## Minimum direct gap among crystals that contain caesium

Using G0W0@PBE in VASP 6.6.1, we calculate the minimum direct gap of 14 crystals that contain caesium one by one until we find a minimum direct gap of 2.851 eV within 0.200 eV. Before the calculations, all structures were relaxed with a different method, r2SCAN.

As a guide we use the mean atomic mass, known for all candidates and listed below.

```
candidate,structure,mean atomic mass (u)
Cs2PtCl6,Fm-3m,74.84
CsZnF3,cubic perovskite,51.06
Cs2TiCl6,Fm-3m,58.49
Cs3Bi,Fm-3m,151.93
CsCdF3,cubic perovskite,60.46
Cs2LiYCl6,Fm-3m,57.44
CsPbI3,cubic perovskite,144.16
Cs2CdSeSO6,R3m,53.20
CsCdCO3F,P-6m2,46.33
CsZnCl3,cubic perovskite,60.93
CsCaF3,cubic perovskite,46.00
CsPbBrCl2,P4/mmm,98.18
CsHgF3,cubic perovskite,78.10
Cs2PtF6,P-3m1,63.88
```

For crystals that contain caesium, earlier results suggest a simple rule: a higher mean atomic mass usually means a smaller minimum direct gap. We let this rule steer the search.

The first calculation, for Cs2TiCl6, gives 4.995 eV. The value exceeds the target, so CsHgF3, with a higher mean atomic mass of 78.10 u, comes next and gives 4.766 eV. The value exceeds the target. Next is CsPbBrCl2, with a higher mean atomic mass, namely 98.18 u. The calculation gives 2.877 eV. This is the crystal that meets the target of 2.851 eV, so the search is complete.